Calculations with PBE, performed in GPAW, are used to locate the share of Li replaced by Pb at which Li2ZnCdP2 (P-4m2) has a lattice parameter a of 4.4081 Å, within 0.0100 Å. Calculations are available only at the following settings: 0, 6.25, 12.5 and 25 %.

A first calculation at 12.5 % yields 4.3179 Å. This is too low, and a single run does not show which way to go, so a second run is made at 25 %. It gives 4.4054 Å. This meets the target within the tolerance, and two runs were needed in all.